Using UPET with PET-OMat-S, we look for the pressure at which the mean nearest-neighbour distance of Co4NiRh (P3m1) comes to 2.4582 Å, to within 0.0010 Å. At settings other than 0, 2, 4 and 6 GPa, no runs can be done.

At 0 GPa, the first run gives 2.4879 Å. So far the result is too high. Because pressure usually brings the atoms closer together, the search turns to 2 GPa. The run there gives 2.4783 Å. Drawing a straight line through the last two points puts the target near 6.2 GPa, so 6 GPa comes next and gives 2.4586 Å. The target of 2.4582 Å is met within the tolerance, and the search is complete after three runs.